At which pressure does the maximum zone-centre phonon frequency without LO shift of SiO2 (P6_322) reach 1224.4 cm⁻¹, within 4.0 cm⁻¹? Calculations with MACE-MPA-0 in MACE answer this question. Calculations can only be run at 0, 2, 4, 6 and 8 GPa.

A first run at 8 GPa results in 1301.6 cm⁻¹.

A value that is too high, from a first run at an extreme setting, leaves settings on one side only. Next in line was 6 GPa, which gave 1282.6 cm⁻¹.

From a linear estimate through the last two runs, the target lies at about -0.1 GPa. The closest setting, 0 GPa, gives 1225.0 cm⁻¹.

The target of 1224.4 cm⁻¹ is met within the tolerance, and no further runs are needed.